Among 12 crystals of space group P4/mmm, the aim is one with a Debye temperature of 288 K, give or take 10 K. The Debye temperature is calculated with PBEsol in the unnamed plane-wave code for one candidate after another. Earlier calculations already give the mean nearest-neighbour distance of each candidate, as the table shows.

```
candidate,mean nearest-neighbour distance (Å)
BaSrBiCl,3.2998
Zr2Hf2O,2.4172
Ta2CuW,2.7268
BaSrPCl,3.1150
Ru3WSi2,2.5153
Al4Ni3Ru,2.4962
TaAlPt2,2.6830
TiAl2Co,2.5345
PtWMo2,2.7671
Al2PtW,2.6600
NiAgIr2,2.6498
HfRu2Ge,2.6675
```

Among crystals of space group P4/mmm, a larger mean nearest-neighbour distance has mostly gone together with a lower Debye temperature in earlier results, and that pattern guides the search.

First up is BaSrPCl, with a result of 256 K.

Below the target, then. Next in line is Ta2CuW, chosen for its smaller mean nearest-neighbour distance of 2.7268 Å, and it gives 282 K.

That matches the target of 288 K, so this crystal is the one sought.